Screening crystals with the half-Heusler structure for a target elastic constant C12

The search covers 10 crystals with the half-Heusler structure, and ends when a candidate with an elastic constant C12 of 79.3 GPa, within 4.0 GPa, is found. Each PET-OMat-S calculation is done in UPET.

Each candidate's mean nearest-neighbour distance is already known from earlier work and is given in the table below.

```json
[
  {"candidate": "AlCuAg", "mean nearest-neighbour distance (Å)": 2.563},
  {"candidate": "GdNiSb", "mean nearest-neighbour distance (Å)": 2.773},
  {"candidate": "NiSiGe", "mean nearest-neighbour distance (Å)": 2.418},
  {"candidate": "BaSrSi", "mean nearest-neighbour distance (Å)": 3.394},
  {"candidate": "LiAgSe", "mean nearest-neighbour distance (Å)": 2.716},
  {"candidate": "LiCdN", "mean nearest-neighbour distance (Å)": 2.335},
  {"candidate": "HfAlPd", "mean nearest-neighbour distance (Å)": 2.684},
  {"candidate": "CoMoSi", "mean nearest-neighbour distance (Å)": 2.401},
  {"candidate": "InCuAu", "mean nearest-neighbour distance (Å)": 2.725},
  {"candidate": "NbGaPt", "mean nearest-neighbour distance (Å)": 2.632}
]
```

Among crystals with the half-Heusler structure, a larger mean nearest-neighbour distance has mostly gone with a lower elastic constant C12 in earlier results. The search uses this to pick the next candidate.

Starting with GdNiSb, the result is 38.4 GPa.

The value is below the target. The next candidate has a smaller mean nearest-neighbour distance: NiSiGe, at 2.418 Å, which gives 109.5 GPa.

On a linear estimate, the target corresponds to a mean nearest-neighbour distance near 2.569 Å. Among the remaining crystals AlCuAg is closest, at 2.563 Å, and its result is 82.0 GPa.

With this result the crystal sought has been found, and the search ends.